**Finding a crystal with a chosen band gap among crystals of space group I-4m2**

In this example we had 10 crystals of space group I-4m2 and wanted to find one with a band gap of 3.52 eV, within 0.10 eV. We calculated the band gap with r2SCAN in VASP, one candidate at a time.

Before starting, we collected the mean nearest-neighbour distance of every candidate from earlier calculations, as shown in the following table.

| candidate | mean nearest-neighbour distance (Å) |
|---|---|
| ScAlIn2N4 | 2.1447 |
| GeBi2S4 | 2.7447 |
| Zn4CuO5 | 1.9676 |
| Cd2HgSe3 | 2.6618 |
| HfGeO4 | 1.9264 |
| ZrSnS4 | 2.5307 |
| Cd2HgTe3 | 2.8409 |
| Sc3Ti2N3O4 | 1.9835 |
| Cd2HgS3 | 2.5510 |
| HfSiO4 | 1.8251 |

Our choice was guided by earlier results for crystals of space group I-4m2. In those, a larger mean nearest-neighbour distance had mostly come with a smaller band gap. We began with ScAlIn2N4 and obtained a band gap of 1.31 eV. The result was below the target. We therefore picked HfSiO4, with a smaller mean nearest-neighbour distance of 1.8251 Å, and got 4.51 eV. The last two results defined a straight line, which met the target at a mean nearest-neighbour distance of about 1.9240 Å. We chose HfGeO4 (1.9264 Å) as the closest match and obtained 3.59 eV. Its result fell within the tolerance of the target, and we ended the search after three runs.